Which strain along [110] under uniaxial stress yields a uniaxial stress of -2.270 GPa (within 0.500 GPa) for HfTiPb2O6 (Fm-3m)? We answer with r2SCAN calculations in VASP. The set of possible settings consists of -2.4, -1.2, +1.2 and +2.4 % and nothing in between.

A first run at +2.4 % returns 4.610 GPa. The current result is too high. We use the fact that more stretching needs more tensile stress and choose -1.2 % as the next setting. This run gives -2.524 GPa. With this run the target -2.270 GPa is met within the tolerance. The search is complete after two runs. Between the runs, an interpolation places the exact value of -2.270 GPa near -1.07 %.